The task is to find a band gap of 0.73 eV, within 0.09 eV, among 10 crystals that contain gallium. Candidates are calculated one at a time using WC in GPAW. All crystals entered the calculations in structures previously relaxed with PBEsol.

The table below lists the mean atomic mass of each candidate, which is already known:

| candidate | structure | mean atomic mass (u) |
|---|---|---|
| GaInHgS4 | Aem2 | 73 |
| Al3GaB2As6 | P31m | 52 |
| AlGaAsN | Pmm2 | 46 |
| AlGaInP3 | Imm2 | 51 |
| GaIn2As3 | Cc | 87 |
| ScGaN2 | P-3m1 | 36 |
| Al2GaN3 | P3m1 | 28 |
| Ga2AsN | P-4m2 | 57 |
| Ta6ZnBeGa2 | Amm2 | 130 |
| ScGaIn2O6 | R3 | 44 |

Earlier results for crystals that contain gallium show that those with a higher mean atomic mass mostly have a smaller band gap. This guides the choice of candidates.

1. First, Ta6ZnBeGa2: the result is 0.00 eV.
2. This is too low, so the next candidate has a lower mean atomic mass: GaIn2As3, with 87 u. It gives 0.00 eV.
3. To raise the value, the next candidate has a lower mean atomic mass. This is GaInHgS4 at 73 u, giving 0.72 eV.

This crystal falls within the tolerance and is therefore the match. The search took three runs.